## Finding the share of S replaced by Se that gives LuS (rock salt) a chosen density

This section looks for the share of S replaced by Se that gives LuS (rock salt) a density of 8.929 g/cm³, allowing a tolerance of 0.030 g/cm³. The calculations were carried out with r2SCAN in the unnamed code. Because the available runs cover just 0, 25, 50, 75 and 100 %, the question can only be answered to the resolution of these settings.

At 50 %, the first calculation gives 9.259 g/cm³.
Since this is too high and a single run gives no direction, a second run followed at 0 %, giving 8.927 g/cm³.
The result at 0 %, 8.927 g/cm³, meets the target of 8.929 g/cm³, and the search was complete after two runs.
An interpolation between the runs suggests that exactly 8.929 g/cm³ corresponds to about 0.3 %.